Selecting one of the crystals of space group Cmcm by its volume per atom

To find a volume per atom of 108.5 Å³, within 0.8 Å³, among 12 crystals of space group Cmcm, I ran PBEsol calculations in VASP for one candidate after another.

Each candidate's mean atomic mass, which was available beforehand, is given below.

```
candidate,mean atomic mass (u)
GaAs,72
ScAl,36
YSi,58
BaSi,83
Cs,133
ZnO,41
CdS,72
Ge,73
InCl,75
Si,28
SnO,67
LiH,4
```

The choice of the next candidate is guided by earlier results for crystals of space group Cmcm, in which a higher mean atomic mass mostly coincided with a larger volume per atom.

Starting with InCl, the result is 27.4 Å³. That is too low, so the next candidate should have a higher mean atomic mass: Cs, at 133 u. It gave 108.3 Å³. This is the crystal in question, and the search ends after two runs.